Finding the biaxial strain in the (0001) plane that gives CdZnS2 (P3m1) a wanted volume per atom

We look for the biaxial strain in the (0001) plane that brings the volume per atom of CdZnS2 (P3m1) to 23.070 Å³, allowing a deviation of 0.050 Å³. The runs are PET-OMat-S calculations carried out in UPET 0.3.1. Here the available settings are 0, +1, +2 and +3 %, and results exist for no others.

At +1 %, the first run gives a value of 23.407 Å³.

The result up to now is too high. It is known that stretching a crystal usually gives it more volume, so the setting should be changed in that sense, and we therefore try 0 %, obtaining 23.100 Å³. That is close enough to the target, and the search is complete after two runs.